### The biaxial strain in the (0001) plane that brings Si5Sn (P3m1) to a chosen maximum zone-centre phonon frequency without LO shift

The maximum zone-centre phonon frequency without LO shift of Si5Sn (P3m1) should come to 493.8 cm⁻¹, within 0.7 cm⁻¹. The question is which biaxial strain in the (0001) plane achieves this, and LDA calculations in CP2K 2026.2 settle it. Runs were possible at a fixed set of values, namely -2.4, -1.2, 0, +1.2 and +2.4 %.

We start at +1.2 %. The result is 492.1 cm⁻¹. That is too low. A single run does not show which way to go, so a second run follows at +2.4 %. It gives 488.6 cm⁻¹. The change went the wrong way. The next run reverses course to 0 %. It returns 495.8 cm⁻¹. The search ends without a match. Settings 0 % and +1.2 % are neighbours, and the target of 493.8 cm⁻¹ lies between their results. Neither result is within the tolerance, though. The closer of the two is +1.2 %, at 492.1 cm⁻¹. A straight line between them would reach the target at about +0.6 %.